Candidates from a set of 15 crystals that contain hafnium are calculated in turn, with PBE in GPAW 26.7.0, until one has a formation energy within 0.10 eV/atom of -0.65 eV/atom.

Known values of mean atomic mass for the candidates are listed below.

\begin{tabular}{lrr}
\hline
candidate & structure & mean atomic mass (u) \\
\hline
ZrHfGe2 & Immm & 104 \\
HfSnPb2S6 & Pmm2 & 90 \\
Hf3GeO8 & P2/m & 61 \\
Hf2TiN3 & P-3m1 & 74 \\
Zr3HfSe8 & Amm2 & 90 \\
Sr2HfPbO6 & I4/m & 66 \\
HfTaSi & P3\_212 & 129 \\
HfHClO & Pmm2 & 58 \\
Sr2HfTiO6 & P4/m & 50 \\
Hf2GeO6 & C222 & 58 \\
Zr2HfO6 & P-3m1 & 51 \\
HfGeSnC & P3m1 & 95 \\
Hf3TaNb2C6 & P-3m1 & 81 \\
Hf3SnS8 & P-4m2 & 76 \\
HfTiO4 & Pmn2\_1 & 48 \\
\hline
\end{tabular}

For crystals that contain hafnium, earlier results indicate that the formation energy is mostly higher where the mean atomic mass is higher. This serves as a guide.

The first candidate is ZrHfGe2. Its formation energy comes out as -0.54 eV/atom. The value lies above the target. Next comes HfGeSnC, which has a lower mean atomic mass, namely 95 u, and gives 0.43 eV/atom. The rule of thumb fails for HfGeSnC, whose result moved away from the target. The mean atomic mass is therefore only a partial guide, and the search continues. Since the value is too high, the search moves to a lower mean atomic mass. Hf2TiN3, with 74 u, gives -1.66 eV/atom. By a linear estimate from the last two results, the target corresponds to a mean atomic mass near 84 u. Hf3TaNb2C6, with 81 u, is the closest remaining candidate and gives -0.84 eV/atom. This is too low, so a crystal with a higher mean atomic mass is next: HfSnPb2S6, with 90 u. It gives -0.67 eV/atom. The target was -0.65 eV/atom. This crystal meets it within the tolerance, so the search stops here.